The task was to find the strain along [010] under uniaxial stress at which the density of ZrTiPb2O6 (Amm2) reached 7.490 g/cm³, within 0.006 g/cm³. This was determined with PET-OMat-S calculations in UPET. Runs were restricted to -2, -1, 0, +1 and +2 %.

The first run, at 0 %, gave 7.524 g/cm³. This was too high. With only one run, the direction was not yet known, so a second run was made at +2 %. It gave 7.550 g/cm³. By linear estimate from the two latest runs, the target lay near -2.6 %. The next run used -2 % and gave 7.427 g/cm³. Since the results at -2 % and 0 % bracketed the target, the next run was at -1 %, between them. This gave 7.493 g/cm³. This satisfied the target value, 7.490 g/cm³, within the tolerance. The search was stopped after four runs.